**Target transverse strain of CuAuSn2 (P-3m1): determination of the strain along [0001] under uniaxial stress**

Calculations with PBEsol in VASP determine the strain along [0001] under uniaxial stress at which the transverse strain of CuAuSn2 (P-3m1) comes to 0.6 %, within 0.1 %. The choice of setting is restricted to -3, -1.5, +1.5 and +3 %.

At -1.5 %, the first result is 0.4 %. With the value too low and given that a crystal that is stretched in one direction usually shrinks across it, the next run uses -3 %. It gives 0.9 %. Between the neighbouring settings -3 % and -1.5 %, the results pass the target 0.6 % without either coming within the tolerance. Setting -1.5 % comes closest, with 0.4 %. By linear interpolation the target would be reached at about -2.1 %.